Tuning the lattice parameter b of GeO2 (Pbcn) through the share of Ge replaced by Si

In this exercise we ask at which share of Ge replaced by Si the lattice parameter b of GeO2 (Pbcn) reaches 5.3733 Å, within 0.0200 Å. We answer the question with SevenNet-0+D3(BJ) calculations in SevenNet 0.13.0. For this task, the runs have been set up at 0, 25, 50, 75 and 100 % and at no other settings.

As a starting point we take 100 %, and the result is 5.0559 Å.

Run one took an extreme setting and fell short. Settings on one side are all that is left. Trying 75 % gives 5.1280 Å.

The direction was right, the distance too small. Going on to 50 %, we get 5.1993 Å.

We are closer now, but not yet there, so we continue in the same direction to 25 % and obtain 5.2910 Å.

A linear estimate from the last two runs puts the target at roughly 3 %. The nearest setting available is 0 %, which gives 5.3694 Å.

That is close enough to the target of 5.3733 Å, and the search stops after five runs.